# Finding a target Fermi velocity for PdTe (NiAs type) by varying the pressure

Our question is simple to state: what pressure brings the Fermi velocity of PdTe (NiAs type) to 5.842 ×10⁵ m/s, to within 0.005 ×10⁵ m/s? Calculations with PBE in VASP will tell us. Runs are available at 0, 1, 2 and 3 GPa and at no other settings.

The first run, at 0 GPa, gives 5.810 ×10⁵ m/s. The value from the first run, made at the end of the range, is too low. The remaining settings all lie on one side, so 2 GPa comes next. It yields 5.878 ×10⁵ m/s. Drawing a straight line through the last two results, we expect the target near 0.9 GPa. We run at 1 GPa, the closest setting we can use, and get 5.845 ×10⁵ m/s. That is within the tolerance, and no further runs are needed.